This section determines the biaxial strain in its plane for which ScSbTeSe2 (single layer) has a band gap of 1.002 eV, with a tolerance of 0.007 eV. The calculations were done with VASP at the PBE level. Calculations are available only at the following settings: 0, +0.5, +1 and +2 %.

At 0 %, the calculated value is 1.135 eV. Run 1 was made at an extreme setting. Its result exceeds the target, which leaves the settings on one side as the only candidates. +0.5 % follows and yields 1.098 eV.

The linear estimate is +1.80 %. The next run is therefore at +2 %, and it gives 0.997 eV. The deviation from the target is within the tolerance, which ends the search.